The question addressed here is what share of Si replaced by C gives Si3Ge4Sn3 (Cm) a density of 5.087 g/cm³, to within 0.070 g/cm³. Each step is a calculation with PBEsol, carried out in SIESTA. The available settings are limited to 0, 33.3, 66.7 and 100 %.

The first run, at 66.7 %, gives 5.552 g/cm³.

As the result exceeds the target and one run cannot indicate the way to go, a further calculation is done at 100 %, with a result of 6.041 g/cm³.

A straight line through the last two runs reaches the target at about 35 %. The nearest available setting is 33.3 %, which gives 5.133 g/cm³.

This is within the tolerance of the target, so the search ends here.